**Search for a target effective electron mass among crystals of space group Pmm2**

Which of 10 crystals of space group Pmm2 has an effective electron mass of 0.25 mₑ, to within 0.01 mₑ? The effective electron mass is obtained candidate by candidate from PBE calculations in GPAW. The crystal structures were relaxed beforehand with PBEsol. Earlier calculations give the band gap of each candidate, as listed in the following table.

```
candidate    band gap (eV)
BaHf2PbO6             3.57
SrZnAsI               0.93
Ba3Sn4PbO12           1.36
Zn4TeSeS2             1.22
Ba3CdSn4O12           1.13
Al3GaSb2As2           0.55
YScAlInN4             1.29
Ba3MgSn4O12           1.32
RbLiTa2O6             2.19
YScIn2N4              1.49
```

The choice of candidates rests on a trend seen in earlier results for crystals of space group Pmm2, where a larger band gap mostly comes with a larger effective electron mass.

YScAlInN4 is taken first and gives 0.47 mₑ. Since the result is too high, SrZnAsI is chosen next for its smaller band gap (0.93 eV). Its calculation yields 0.21 mₑ. Joining the two latest results by a straight line gives a band gap of roughly 0.99 eV for the target. Among those left, Ba3CdSn4O12 (1.13 eV) is nearest, and its result is 0.24 mₑ. This crystal thus meets the target of 0.25 mₑ within the tolerance and ends the search after three runs.